Calculations with r2SCAN in VASP 6.6.1 are run on one candidate at a time to find which of 13 crystals that contain indium has a band gap of 2.5 eV, within 0.1 eV. The geometries used were relaxed with PBEsol in advance. The table gives the known mean atomic mass for every candidate.

| candidate | mean atomic mass (u) |
|---|---|
| In2CuAuSn6 (C2) | 120 |
| InSb (P4/mmm) | 118 |
| Ga3In2Sb5 (R3m) | 105 |
| AlGa4InAs6 (Cm) | 73 |
| NbInO4 (Cmmm) | 45 |
| AlIn2Sb3 (P3m1) | 104 |
| YAl3In2N6 (Cm) | 40 |
| NbInPb2O6 (Amm2) | 72 |
| InSbTe2Se (Cm) | 114 |
| In4Sb3P (P3m1) | 107 |
| AlIn2As3 (Imm2) | 80 |
| In2Au3Sn (C2/m) | 157 |
| LiIn7 (P-6m2) | 101 |

In crystals that contain indium, as earlier results show, a smaller band gap mostly accompanies a higher mean atomic mass. The search uses this as a guide. Candidate one is In2CuAuSn6: 0.0 eV. As the value is below the target, NbInO4 is chosen next for its lower mean atomic mass of 45 u. It yields 2.5 eV. This crystal is the one sought, and the search ends.